Calculations with GFN1-xTB in tblite are used to identify the pressure that brings the band gap of B3AsP2 (Pmm2) to 1.71 eV, within 0.01 eV. Calculations can be performed only at the following settings: 0, 4, 8 and 16 GPa.

An initial calculation at 16 GPa yields 1.61 eV. Because the initial run employed an extreme setting and its result fell short of the target, the search can continue in one direction only. The setting 4 GPa is taken next and yields 1.72 eV. This agrees with the target within the tolerance, so no further calculation is required. An interpolation between the runs indicates that exactly 1.71 eV corresponds to about 5.09 GPa.